The question is at which share of Ca replaced by Pb the lattice parameter a of CaF2 (fluorite) reaches 5.58 Å, within 0.02 Å. I answered it with calculations using PET-MAD-S 1.6 in UPET. Keep in mind that calculations could only be done for 0, 25, 50, 75 and 100 %.

At 0 %, the first calculation comes out at 5.45 Å. With the first run at the end of the range already too low, the search could only move one way. Running 25 % gave 5.58 Å. That matches 5.58 Å within tolerance, so the search is done.